The pressure at which TiAu (CsCl type) attains a chosen mean nearest-neighbour distance

We next determine the pressure that gives TiAu (CsCl type) a mean nearest-neighbour distance of 2.7745 Å, within 0.0020 Å, through a series of PBEsol calculations in VASP 6.6.1. Runs are available at 0, 2.5, 5 and 7.5 GPa and at no other settings.

Our first calculation was done at 7.5 GPa. It yields 2.7472 Å.

The value so far is too low. Since pressure usually brings the atoms closer together, the next run moved to 2.5 GPa, which gave 2.7749 Å. This meets the target of 2.7745 Å within the tolerance, which concludes the search.